Among 10 crystals of space group C2, a crystal with a band gap of 3.32 eV, within 0.20 eV, was sought. The band gap was calculated for one candidate at a time with SCAN in VASP 6.6.1. The calculations used crystal structures that had been relaxed with PBEsol.

For all candidates, the mean atomic mass is already known and is given in the following table.

```
candidate   mean atomic mass (u)
SiSnSe4                       77
HfTi2O6                       41
HfW2O6                        71
TaNb3P4                       73
ZrHfTi4N6                     45
SnSiO4                        35
ZrSi2O6                       27
LiAg3Pt2H4                    72
MgGa2Se2S2                    55
NaLi3V4O12                    22
```

Earlier results for crystals of space group C2 show that those with a higher mean atomic mass mostly have a smaller band gap. This trend guided the choice of candidates.

1. For MgGa2Se2S2, the first candidate, the calculated band gap is 2.77 eV.
2. This is below the target, so a crystal with a lower mean atomic mass was chosen next: ZrHfTi4N6, whose mean atomic mass is 45 u. It gives 0.00 eV.
3. Against the rule of thumb, ZrHfTi4N6 lies further from the target. Other factors than the mean atomic mass evidently matter. The search continues. Since the value falls short of the target, NaLi3V4O12 was taken next because of its lower mean atomic mass of 22 u. The result is 3.37 eV.

This crystal is the one sought, and the search ends after three runs.